**Si3Ge5Sn2 (I-4m2): setting the density by biaxial strain in the (100) plane**

Using tblite with GFN1-xTB, we look for the biaxial strain in the (100) plane at which the density of Si3Ge5Sn2 (I-4m2) comes to 4.393 g/cm³, to within 0.010 g/cm³. At settings other than -1.5, 0, +1.5 and +3 %, no runs can be done.

The search begins at 0 %, with a result of 4.555 g/cm³. Next is +1.5 %, chosen because stretching a crystal usually lowers its density and the value so far is too high. It gives 4.472 g/cm³. Drawing a straight line through the last two points puts the target near +2.9 %, so +3 % comes next and gives 4.390 g/cm³. This falls within the tolerance, so the search for 4.393 g/cm³ ends with three runs.